Among 11 bismuth-doped crystals that contain tin, one is sought whose change in volume per atom equals 1.0 %, to within 0.1 %. Candidates are calculated one after another with PBEsol, using VASP. Earlier calculations provide the distance to the site's neighbours of each candidate, as listed in the following table.

```
candidate     crystal structure                      defect  mean distance to neighbours (Å)
Sn4Pb2Te3Se3               P2/m  Bi-doped, cell of 24 atoms                           3.1001
SrSnO3                     Imma  Bi-doped, cell of 30 atoms                           2.1705
SnPb4Te5                   R-3m  Bi-doped, cell of 30 atoms                           3.1690
Ge2SnSe2S                  P3m1  Bi-doped, cell of 24 atoms                           2.9362
Si6SnC                      R3m  Bi-doped, cell of 32 atoms                           2.5531
Ge7Sn                      P3m1  Bi-doped, cell of 32 atoms                           2.7161
Si3Ge3SnC                  Pmm2  Bi-doped, cell of 32 atoms                           2.6958
MnCo2Sn                 Heusler  Bi-doped, cell of 32 atoms                           2.5882
Sn3Pb4Se5S2                Imm2  Bi-doped, cell of 28 atoms                           2.9724
Si2GeSnC2                 I-4m2  Bi-doped, cell of 30 atoms                           2.2760
SnPb3Te4                    R3m  Bi-doped, cell of 32 atoms                           3.2162
```

Earlier results for bismuth-doped crystals that contain tin show that those with a larger distance to the site's neighbours mostly have a smaller change in volume per atom, and this tendency guides the choice of candidates. The search begins with Bi-doped SnPb4Te5, for which the calculation gives −0.2 %. The value lies below the target. The next candidate is therefore Bi-doped Ge7Sn, with a smaller distance to the site's neighbours of 2.7161 Å, and its calculation yields 1.0 %. This crystal thus satisfies the condition of the search, which ends here.